The goal: among 10 crystals of four elements, find an effective electron mass of 0.362 mₑ. Within 0.020 mₑ is fine. The effective electron mass comes from LDA, run in SIESTA, candidate by candidate. Before these runs, the structures had already been relaxed, using PBEsol.

First, the band gap of each candidate. These come from earlier calculations.

```
candidate    structure  band gap (eV)
ScTaPb2O6         Pmm2            2.5
AlGaInAs3         Imm2            0.4
Ba2ZrGeO6         Amm2            1.9
MgZn3Ge4O12         C2            2.2
Sc2AlInN4         P2/m            0.8
Al2GaInSb4          Cm            0.4
Na2Cd3Se2S2       Cmm2            1.0
SrHfAl2O6       P4/mmm            2.1
Mg2SiGeO6           Cm            3.2
Sr2ZrHfO6         I4/m            3.8
```

For crystals of four elements, a larger band gap mostly goes with a larger effective electron mass. That is what earlier results show. So it guides our choice.

For SrHfAl2O6, the effective electron mass is 0.538 mₑ. That's our starting point. The value is too high, so we move to a smaller band gap. We take Na2Cd3Se2S2 (1.0 eV) and get 0.126 mₑ. Linear estimate: a band gap of about 1.6 eV. Closest remaining: Ba2ZrGeO6, at 1.9 eV. Value: 0.346 mₑ. Good. This is the crystal we wanted.